Looking through crystals that contain magnesium for a suitable longitudinal speed of sound

There are 11 crystals that contain magnesium to choose from, and the one wanted has a longitudinal speed of sound of 6.56 km/s, to within 0.10 km/s. Its longitudinal speed of sound is found by calculations with SevenNet-0 in SevenNet, done for one candidate after another.

The volume per atom of each candidate is already known from earlier calculations and is listed in the table below.

```
candidate,volume per atom (Å³)
CaMg2CdTe4 (Cm),37.47
Mg4Se3S (P-43m),26.00
Mg2V2O7 (C2/m),12.61
MgZn3Cd2O6 (Cm),13.76
CaMgGe (half-Heusler),26.16
Mg5CuO6 (C2/m),9.70
Li2MgSnSe4 (Pc),26.47
SrLi2MgP2O8 (P-3),11.07
Mg4HfTiO8 (P222_1),11.52
MgPbSe2 (R-3m),25.32
Mg2Ag (I4/mmm),19.84
```

For crystals that contain magnesium, previous calculations suggest that a larger volume per atom usually goes together with a smaller value of the longitudinal speed of sound. The search made use of this trend.

The search starts with Mg2Ag, which gives 4.08 km/s. The value is too low. The next choice is therefore SrLi2MgP2O8, which has a smaller volume per atom of 11.07 Å³, and its result is 6.60 km/s. Since this lies within the tolerance, this crystal is the one being searched for.